This page records a search for the strain along [110] under uniaxial stress that gives C (diamond) a minimum direct gap of 7.253 eV, within 0.020 eV. All runs were made with G0W0@PBE in VASP. All structures had been relaxed beforehand, with r2SCAN. Runs may be carried out at -1.5, -1, -0.5 and 0 %, and at no other settings.

The first run is made at 0 %, and 7.360 eV is obtained.
Too high a value was returned by the first run, made at an extreme setting. This left settings on a single side, of which -1 % was taken next. It gave 7.160 eV.
Linear estimation from the last two runs points to about -0.54 %, so -0.5 % is used as the nearest setting. This yields 7.261 eV.
With this, the target of 7.253 eV is met within the tolerance, and the search is ended.